Which of 11 crystals that contain zinc has a band gap of 1.42 eV, within 0.10 eV? To answer this, candidates are calculated one after another with BLYP+D3 in SIESTA. Earlier calculations give the following values of formation energy for the candidates.

| candidate | formation energy (eV/atom) |
|---|---|
| ZnCdO2 (Cmmm) | -1.51 |
| Mg3ZnS2O2 (Cmmm) | -1.81 |
| Cu2ZnSnSe4 (I-4) | -0.41 |
| CaZn2CdO4 (Amm2) | -2.01 |
| Mg3ZnO4 (Cmmm) | -2.74 |
| ZnCdCl4 (C2/m) | -1.47 |
| ZnPbTeSe (Pmm2) | -0.46 |
| Zn6Cd2TeSeS6 (Pm) | -0.85 |
| Zn5TeC2 (P-62m) | 0.26 |
| Mg3ZnSO3 (Amm2) | -2.22 |
| ZnCd2Te3 (Cm) | -0.42 |

Among crystals that contain zinc, a higher formation energy has mostly come with a smaller band gap in earlier results. The search used this to decide which candidate to try.

Mg3ZnO4 is calculated first, with a result of 3.44 eV. Because this is too high, we move to a higher formation energy and calculate ZnCdO2, whose formation energy is -1.51 eV/atom. This gives 0.22 eV. The last two results give a linear estimate of about -1.97 eV/atom for the formation energy. Among the candidates left, CaZn2CdO4 is closest with -2.01 eV/atom, and its result is 0.98 eV. A straight line through the last two results suggests a formation energy near -2.30 eV/atom. Of those remaining, Mg3ZnSO3 (-2.22 eV/atom) is closest, and it gives 1.14 eV. From the results so far and the rule that guided the search, the wanted crystal should have a formation energy between -2.74 eV/atom and -2.22 eV/atom. None of the untried candidates lies in this range. The closest result was that of Mg3ZnSO3, with 1.14 eV.